The task: find, among 12 crystals that contain tungsten, a crystal whose mean nearest-neighbour distance is 1.9957 Å within 0.0300 Å. We run SCAN in VASP, one candidate at a time.

The mean atomic mass of each candidate is already known and listed here.

| candidate | structure | mean atomic mass (u) |
|---|---|---|
| Ru3W | Pmmm | 121.8 |
| Nb3WO8 | Immm | 49.2 |
| Nb2W2Mo | I4/mmm | 129.9 |
| WSi2 | P6_222 | 80.0 |
| Hf2WMoSi8 | Cmm2 | 71.8 |
| WMo7 | Im-3m | 106.9 |
| Nb4W5 | P-3m1 | 143.4 |
| V2W3N5 | P-6m2 | 72.3 |
| NiW3 | Cu3Au type | 152.6 |
| WGeC2 | P-4m2 | 70.1 |
| ZrWGe | P3m1 | 115.9 |
| WO3 | P6/mmm | 58.0 |

Earlier results for crystals that contain tungsten show that those with a higher mean atomic mass mostly have a larger mean nearest-neighbour distance. We use this to choose the next candidate.

The first calculation, for WMo7, gives a mean nearest-neighbour distance of 2.7239 Å. Since that is too high, we choose Nb3WO8, with a lower mean atomic mass of 49.2 u, and obtain 1.9948 Å. That is close enough to 1.9957 Å. This crystal is the answer, and the search took two runs.